**Finding the biaxial strain in the (0001) plane at which AlGa2As2P (P3m1) reaches a wanted minimum direct gap**

At which biaxial strain in the (0001) plane does the minimum direct gap of AlGa2As2P (P3m1) reach 1.39 eV, within 0.01 eV? We answer this with HSE06@PBE calculations in GPAW. The crystal structures were relaxed beforehand with PBE. Runs can be performed at -1, -0.5, 0, +0.5 and +1 %, but not at any intermediate setting.

Starting at 0 %, we obtain 1.54 eV. This is too high, and one run does not show which way to go, so we try +1 %, which gives 1.39 eV. This matches the target of 1.39 eV within the tolerance, so the search ends.